Among 11 crystals that contain copper, we seek one whose mean nearest-neighbour distance is 2.34 Å, to within 0.03 Å. Runs in UPET with PET-MAD-S 1.6 give the mean nearest-neighbour distance candidate by candidate. The following list shows the mean atomic mass, known for all candidates.

```json
[
  {"candidate": "CaCuSb", "structure": "P6_3/mmc", "mean atomic mass (u)": 75},
  {"candidate": "Cu2AgPt", "structure": "Pmm2", "mean atomic mass (u)": 108},
  {"candidate": "In2CuAgSe2S2", "structure": "P-4", "mean atomic mass (u)": 78},
  {"candidate": "CdCu2GeTe4", "structure": "I-4", "mean atomic mass (u)": 103},
  {"candidate": "CuScO2", "structure": "P6_3/mmc", "mean atomic mass (u)": 35},
  {"candidate": "InCuTe2", "structure": "R-3m", "mean atomic mass (u)": 108},
  {"candidate": "CuAu2", "structure": "P-3m1", "mean atomic mass (u)": 152},
  {"candidate": "CuAgSnSe3", "structure": "Cm", "mean atomic mass (u)": 88},
  {"candidate": "SrCuO2", "structure": "Cmcm", "mean atomic mass (u)": 46},
  {"candidate": "TaCu3Se2S2", "structure": "Cmm2", "mean atomic mass (u)": 74},
  {"candidate": "MgHfCu2Te4", "structure": "I-4", "mean atomic mass (u)": 105}
]
```

In crystals that contain copper, a higher mean atomic mass usually comes with a larger mean nearest-neighbour distance, according to earlier results. The search relies on this.

The search begins with MgHfCu2Te4, whose mean nearest-neighbour distance is 2.64 Å. The value is too high. Next comes TaCu3Se2S2, with a lower mean atomic mass of 74 u, and it gives 2.35 Å. This crystal is the one the search looks for, and the search ends after two runs.